Screening crystals that contain cadmium for a given minimum direct gap

Here we search 10 crystals that contain cadmium for a minimum direct gap of 0.8 eV within 0.1 eV. We run PW91 calculations in SIESTA, one candidate after the other. For every candidate we already know the mean atomic mass, as the following table shows.

```
candidate            structure  mean atomic mass (u)
CdZnS2                     R3m                    60
Cd4HgTe5                   R3m                   129
CdSe               zinc blende                    96
Ga2CdSe4                   I-4                    81
CsCdBr3       cubic perovskite                    97
Zn2Cd3Hg2Te7               R3m                   126
CdS                zinc blende                    72
Cd4Te3Se                    Cm                   114
V2Cd2O7                   C2/m                    40
MgCdTe2                    R3m                    98
```

We can use what is known about crystals that contain cadmium. In earlier results, those with a higher mean atomic mass mostly had a smaller minimum direct gap, and we choose the next candidate accordingly.

We start with Ga2CdSe4. Its minimum direct gap is 1.3 eV.

The result is above the target, so the next candidate should have a higher mean atomic mass. We take CsCdBr3, whose mean atomic mass is 97 u, and get 0.8 eV.

This result agrees with 0.8 eV within the tolerance, and the search ends with this crystal after two runs.